Matching a required energy above the bulk within a set of sheets that contain arsenic

We now seek, among 10 sheets that contain arsenic, a crystal with an energy above the bulk of 0.366 J/m², allowing 0.020 J/m². The energy above the bulk is obtained with SevenNet-0+D3(BJ) in SevenNet 0.13.0 for one candidate after another.

For each candidate, the mean nearest-neighbour distance is already known from previous calculations, and the table below gathers them.

```
candidate	form	mean nearest-neighbour distance (Å)
NaBiAsBr	3 layers	2.78
As2S3	2 layers	2.31
SbAsI6	2 layers	2.82
AsPO4	2 layers	1.60
GeAsSe	single layer	2.41
LuTlAsCl	4 layers	2.83
As2Se3	3 layers	2.49
Si3Ge3As2P4	single layer	2.32
SiPbAs2	single layer	2.45
SbAsO4	2 layers	1.77
```

For sheets that contain arsenic, previous results indicate that the mean nearest-neighbour distance and the energy above the bulk tend to move in opposite directions, those with a larger mean nearest-neighbour distance mostly having a lower energy above the bulk. We use this to pick candidates. The first candidate is Si3Ge3As2P4, whose energy above the bulk comes out as 0.398 J/m². Since the value is too high, the next candidate is SiPbAs2, with a larger mean nearest-neighbour distance of 2.45 Å. Its result is 0.359 J/m². With this, the crystal that matches the target of 0.366 J/m² has been found.